### Searching crystals of space group Cm for a target band gap

We seek, among 14 crystals of space group Cm, a crystal whose band gap equals 1.12 eV to within 0.09 eV, calculating the band gap of each candidate in turn with GPAW using PBE+D3(BJ). Before these calculations, all structures were relaxed using PBE.

The following table records the mean atomic mass, already known for every candidate.

\begin{tabular}{lr}
\hline
candidate & mean atomic mass (u) \\
\hline
Al3GaO6 & 24.67 \\
Ga3In3As2P4 & 68.95 \\
MgZn3Se4 & 67.04 \\
ZnCdSn2O6 & 51.12 \\
In5Sb2As2P & 99.84 \\
AlGa2InSb4 & 96.04 \\
In3Sb3As2P4 & 81.96 \\
Zn2CdHgTe4 & 119.27 \\
MgZn3O4 & 35.56 \\
GaIn2AsP2 & 72.71 \\
MgZn3Te4 & 91.36 \\
MgZn3S4 & 43.59 \\
AlGa5Sb6 & 92.18 \\
AlIn2As2P & 72.91 \\
\hline
\end{tabular}

Among crystals of space group Cm, earlier results indicate that a higher mean atomic mass mostly goes together with a smaller band gap, which served as a guide in selecting the next candidate.

Beginning with Zn2CdHgTe4, one obtains a band gap of 0.34 eV. As the result falls short of the target, the search turns to a crystal with a lower mean atomic mass, namely In5Sb2As2P (99.84 u), and obtains 0.00 eV. With In5Sb2As2P the search moves away from the target, which indicates that the mean atomic mass alone does not decide the outcome. Since the target is undershot, the next candidate is GaIn2AsP2, whose mean atomic mass is lower at 72.71 u, and it returns 0.00 eV. Too low a result leads next to MgZn3S4, whose mean atomic mass of 43.59 u is lower, and the calculation gives 2.25 eV. Joining the last two results by a straight line suggests a mean atomic mass near 58.21 u. The nearest remaining candidate is ZnCdSn2O6, with 51.12 u, for which the result is 1.08 eV. This value matches the target of 1.12 eV within the tolerance, so this crystal is the one sought.